This section determines the strain along [001] under uniaxial stress at which the minimum direct gap of GeSnO4 (I-4m2) reaches 1.10 eV, within 0.01 eV. The question is answered by calculations with PBE+D3(BJ) in CP2K 2026.2. Results can be obtained at -1.2, 0, +1.2 and +2.4 %, and at no other settings.

A first calculation is carried out at 0 % and returns 1.29 eV.

This value is too high, and a single run does not indicate in which direction to proceed. A second run is therefore made at −1.2 %, giving 1.38 eV.

According to a linear estimate from the last two runs, the target lies at about +2.5 %. The calculation is carried out at +2.4 %, the nearest available setting, and produces 1.10 eV.

This value lies within the tolerance, and the search concludes.

The following table summarizes all runs in the order in which they were performed.

```
strain (%)	minimum direct gap (eV)
0	1.29
-1.2	1.38
2.4	1.10
```